### Finding the pressure that gives Li2TaNbO6 (R3) the wanted effective hole mass

So, for Li2TaNbO6 (R3), we're looking for the pressure where the effective hole mass comes out at 1.687 mₑ, within 0.005 mₑ. Each run is a PBE calculation in the unnamed code. The runs available to us cover 0, 2.5, 5, 7.5 and 10 GPa, and nothing in between.

Starting with 10 GPa, the result is 1.671 mₑ.

Because the first run used an extreme setting and undershot, every remaining candidate lies on the same side. Next up is 5 GPa, and it comes out at 1.728 mₑ.

A straight line through the last two runs hits the target at about 8.6 GPa. The nearest available setting is 7.5 GPa, and there we get 1.684 mₑ.

Close enough to 1.687 mₑ, and the search ends after three runs.